This search looks for the pressure at which the mean nearest-neighbour distance of Sc6InN7 (Immm) equals 2.1972 Å, to within 0.0020 Å. All runs are done with LDA in VASP 6.6.1. The search is limited to the settings 0, 3, 6, 9 and 12 GPa, since runs are possible there and nowhere else.

The first setting is 0 GPa, and it gives 2.2056 Å. So far the result is too high. It is known that pressure usually brings the atoms closer together. This points to 6 GPa as the next setting, which gives 2.1875 Å. Drawing a straight line through the last two results puts the target near 2.8 GPa. The next run is at 3 GPa, the nearest setting available, and gives 2.1963 Å. With 2.1963 Å at 3 GPa, the target of 2.1972 Å is met. In total, three runs were made.